For RbLaCuO3 (Imm2), the pressure is sought at which the mean nearest-neighbour distance equals 2.1257 Å to within 0.0010 Å. The runs are done with MACE-MPA-0 in MACE 0.3.16. Runs are available only at 0, 2, 4, 6 and 8 GPa.

The run at 0 GPa comes first and gives 2.1331 Å. It is known that pressure usually brings the atoms closer together. The value so far being too high, 4 GPa was chosen next and gave 2.1178 Å. A straight line through the last two runs reaches the target at about 1.9 GPa. The nearest available setting, 2 GPa, gives 2.1253 Å. The target of 2.1257 Å is met within the tolerance, and the search is complete.